### Determination of the biaxial strain in the (001) plane at which PdPt3SiGe3 (Pm) attains a specified density

A value of the biaxial strain in the (001) plane is sought for which PdPt3SiGe3 (Pm) has a density of 12.388 g/cm³, within 0.008 g/cm³. The density is calculated with PBEsol using VASP. The available settings are restricted to -1.5, -1, -0.5 and 0 %.

The initial run is carried out at 0 % and gives 12.331 g/cm³.

The current value being too low, the next setting is taken on the side indicated by the fact that stretching a crystal usually lowers its density. At -0.5 %, 12.384 g/cm³ is found.

With this result inside the tolerance, the search is complete after two runs.